I look for the strain along [1-100] under uniaxial stress at which the volume per atom of SiGe2Sn (P3m1) comes to 25.65 Å³, within 0.04 Å³, using PBE in GPAW. I can give results for -3, -1.5, 0, +1.5 and +3 % only, since these are the settings at which runs are possible.

I start at 0 %, which gives 25.84 Å³. The value so far is too high. Since stretching a crystal usually gives it more volume, I moved to −3 %, which gave 25.43 Å³. A linear estimate from the last two runs puts the target near −1.4 %, so I run at −1.5 %, the closest available setting. It gives 25.64 Å³. This result is within the tolerance, which ends the search after three runs.